### Finding the share of Pb replaced by Hg that gives SnPb3S4 (Cmmm) a chosen lattice parameter c

At what share of Pb replaced by Hg does the lattice parameter c of SnPb3S4 (Cmmm) come to 3.98 Å, within 0.01 Å? To answer this, we carried out PBEsol calculations with VASP. Runs could be performed only at 0, 33.3, 66.7 and 100 %.

The first run, at 33.3 %, gives 4.07 Å. Because the value is too high and one run gives no direction, we made a second run at 100 %. This yields 3.90 Å. Fitting a straight line to the last two points gives an estimate of about 69 %. The next run is at the nearest available setting, 66.7 %, and gives 3.99 Å. With this, the target of 3.98 Å is met within the tolerance, and the search is finished after three runs.